## Finding the right biaxial strain in the (001) plane for a chosen strain normal to the plane in Pr2CuO4 (I4/mmm)

The question is simple: for which biaxial strain in the (001) plane does the strain normal to the plane of Pr2CuO4 (I4/mmm) come to 0.30 %, within a margin of 0.07 %? Calculations with MACE-MPA-0 in MACE supply the answer. Any answer has to come from a short list, since runs are available at -1, -0.5, +0.5 and +1 % and nowhere in between.

At +1 %, the starting point, the result is -0.64 %. At this point the value is too low. It is well established that a crystal that is stretched in a plane usually gets thinner across it, so +0.5 % is the sensible next step. It gives -0.32 %. If the last two results are joined by a straight line, the target lies at about -0.47 %. The nearest setting available, -0.5 %, gives 0.34 %. The run at -0.5 %, with 0.34 %, meets the target, so we can stop after three runs.